Which of 10 crystals of space group Pm has a minimum direct gap of 0.8 eV, within 0.1 eV? The minimum direct gap is calculated for one candidate at a time with HSE06 in VASP. Before these calculations, the structures had been relaxed with PBE+D3(BJ), which is a different method.

The table below lists the mean atomic mass of each candidate, which is already known.

```
candidate,mean atomic mass (u)
Al8Te2Se5S,56
In8Te2Se5S,100
Bi2Sb2Te5Se,138
ZnSnO2,54
GaInTe2,110
NbBiSe2S2,87
TaVSe5,90
TaGaAs2Br2,93
Sn4SeS7,65
Ga8Te2Se5S,77
```

Earlier results for crystals of space group Pm show that those with a higher mean atomic mass mostly have a smaller minimum direct gap. This rule guides the choice of the next candidate. First, Sn4SeS7 is calculated. The result is a minimum direct gap of 2.1 eV. To lower the result, we choose a higher mean atomic mass. The candidate GaInTe2 (110 u) gives 0.8 eV. This crystal meets the target of 0.8 eV within the tolerance. The search ends here, after two runs.